Determination of the strain along [001] under uniaxial stress that gives Ge9Sn (Imm2) a prescribed mean nearest-neighbour distance

The aim is to establish the strain along [001] under uniaxial stress for which the mean nearest-neighbour distance of Ge9Sn (Imm2) lies within 0.0004 Å of 2.4688 Å. To this end, runs at several settings were made with PBEsol in VASP. Only the settings -0.8, 0, +0.8 and +1.6 % are accessible to calculation.

The first run, at 0 %, gives 2.4713 Å. At this stage the result is too high. It is known that stretching a crystal usually moves its atoms apart, and the search therefore moves to -0.8 %, where the value is 2.4687 Å. The result is thus close enough to the target, and the search is complete after two runs. An interpolation between the runs places the exact value of 2.4688 Å at approximately -0.769 %.